For GeSe (sheet), the share of Ge replaced by Tl is to be found at which the maximum gap near the Fermi level equals 0.906 eV within 0.030 eV. To this end, a series of calculations is performed in GPAW 26.7.0 with PBE. The crystal structures used in these calculations had previously been relaxed with PBEsol. Runs were possible at 0, 5.56, 12.5 and 25 % only, and the discussion below is confined to these settings.

At 25 %, the initial calculation yields a value of 0.342 eV. An extreme setting was chosen for the first run, and the result falls short of the target. Consequently the search is confined to one side of the range. The next run, at 12.5 %, returns 0.605 eV. Proceeding in the same direction, as the last step was insufficient, the next run at 5.56 % yields 0.791 eV. A linear estimate based on the last two runs places the target near 1.3 %. The closest setting that can be used is 0 %, and there the result is 0.924 eV. This is sufficiently close to the target value of 0.906 eV, and the search ends here.